Here is a search problem. For ZrTeH2O6 (R-3), at which pressure does the band gap come to 3.460 eV within 0.020 eV? The runs use r2SCAN in VASP 6.6.1. Keep in mind that results can be obtained for 0, 4, 8 and 16 GPa only, so those are the settings we can check.

At 0 GPa, the first calculation gives 3.354 eV. We began at one end of the range and got a value below the target. The search can only continue in one direction now. Trying 8 GPa gives 3.563 eV.

Using a linear estimate through the last two points gives about 4.1 GPa. The nearest setting is 4 GPa, and there the value is 3.462 eV. This meets the target of 3.460 eV within the tolerance, which took three runs in all.